The task is to find which of 10 crystals of three elements comes to a transverse speed of sound of 4.57 km/s, allowing 0.10 km/s. The candidates are calculated with PBE in VASP 6.6.1, one at a time.

The following table shows the volume per atom of the candidates, which is known from earlier calculations.

```
candidate  structure  volume per atom (Å³)
Y3PbC          Pm-3m                23.773
Al4RuMo         Cmmm                14.756
ZrGeO4        Pmn2_1                11.425
ZrCdO3           R32                13.743
AlGa4P5          I-4                20.851
Cd2TeSe        P-4m2                32.936
Mo2AsP        Pmn2_1                15.533
TiWC2         P4/mmm                10.258
TaVC2         P4/mmm                10.283
In3NiAg         P3m1                20.744
```

For crystals of three elements, previous calculations suggest that a larger volume per atom usually goes together with a smaller value of the transverse speed of sound. The search made use of this trend.

Cd2TeSe is calculated first, with a result of 1.61 km/s. This is too low, so the next candidate has a smaller volume per atom: ZrCdO3, with 13.743 Å³. It gives 2.50 km/s. Since the result is below the target, a crystal with a smaller volume per atom is chosen next. This is TiWC2, whose volume per atom is 10.258 Å³, and it gives 4.59 km/s. Since this lies within the tolerance, this crystal is the one being searched for.